Search log for GaInS3 (Cm): which biaxial strain in the (010) plane gives a mean nearest-neighbour distance of 2.3724 Å, with a tolerance of 0.0008 Å? Each point is an LDA calculation in VASP. Only -0.75, 0, +0.75 and +1.5 % are available as settings for the runs.

A first run is made at 0 % and gives 2.3777 Å. With the value too high and the fact that stretching a crystal usually moves its atoms apart, -0.75 % is the next setting to run. It yields 2.3726 Å. This meets the tolerance. Search finished.